Among 13 crystals that contain lead, one with a mean nearest-neighbour distance of 2.86 Å, to within 0.04 Å, is sought. Each candidate is calculated in turn with rev-vdW-DF2 in Quantum ESPRESSO.

The table lists the known mean atomic mass of every candidate.

| candidate | structure | mean atomic mass (u) |
|---|---|---|
| PbBrF | P4/nmm | 102 |
| CdPbAsCl | P3m1 | 107 |
| PbTe3S | Cm | 124 |
| PbCSNCl | P2_1/m | 60 |
| Zr3Ge2Pb3C4 | P3m1 | 91 |
| CaPbF4 | P4/nmm | 54 |
| SnPb3O4 | I4mm | 101 |
| Ge3Sn2Pb4C3 | P3m1 | 110 |
| Pb2SeS | P4/mmm | 131 |
| PbBr2 | R-3m | 122 |
| Si6GePb2C7 | P3m1 | 46 |
| SnPbI4 | P2/m | 139 |
| NiPb2N2 | I4/mmm | 100 |

Earlier results for crystals that contain lead show that those with a higher mean atomic mass mostly have a larger mean nearest-neighbour distance. This trend guided the choice of candidates. For PbBrF, the first candidate, the mean nearest-neighbour distance comes out as 2.77 Å. This is too low, so a crystal with a higher mean atomic mass is next: CdPbAsCl, at 107 u. It gives 2.86 Å. The crystal matches the target of 2.86 Å. The search ends after two runs.